Problem: which of 10 crystals that contain nitrogen has a density of 9.42 g/cm³, within 0.30 g/cm³? The density is calculated with PBEsol in VASP 6.6.1, one candidate at a time.

Already available for every candidate is its mean atomic mass:

| candidate | structure | mean atomic mass (u) |
|---|---|---|
| Ti7C3N4 | I4mm | 30.5 |
| ScAl2Ga3N6 | P31m | 32.7 |
| SnSeSN2 | I-4m2 | 51.6 |
| HfTaN | P31m | 124.5 |
| VMo2Si2N5 | R3m | 36.9 |
| Zr3Ti3C2N4 | Pmm2 | 41.4 |
| Al4AsPN2 | Amm2 | 30.2 |
| AlTlNi6N2 | P4/mmm | 61.2 |
| YTi2AlN4 | P-42m | 33.5 |
| Hf2N2O | P2_1/m | 80.2 |

For crystals that contain nitrogen, earlier results suggest that a higher mean atomic mass mostly comes with a higher density. The candidates are picked with this in mind.

Starting with SnSeSN2, the result is 5.55 g/cm³. The result lies below the target, so Hf2N2O, whose mean atomic mass is higher at 80.2 u, is tried. It gives 10.99 g/cm³. A straight line through the last two results puts the target at a mean atomic mass of about 71.9 u. Of the crystals left, AlTlNi6N2 comes nearest (61.2 u) and gives 9.32 g/cm³. That matches the target of 9.42 g/cm³, and the search stops after three runs.